### Tuning the lattice parameter a of Li2O (antifluorite) through the share of O replaced by S

We look for the share of O replaced by S that brings the lattice parameter a of Li2O (antifluorite) to 5.7399 Å, with a tolerance of 0.0500 Å. The calculations use PBE as implemented in the unnamed code. The choice is restricted to the settings 0, 25, 50, 75 and 100 %, since runs are possible at these values only.

At 25 %, the starting point, the result is 4.9345 Å. Since the result is too low and the direction is not yet known, a second run at 75 % is needed. It yields 5.4588 Å. The last step went the right way but not far enough, so we continue to 100 %. It gives 5.7057 Å. This meets the tolerance, and the search ends here, having taken three runs in total.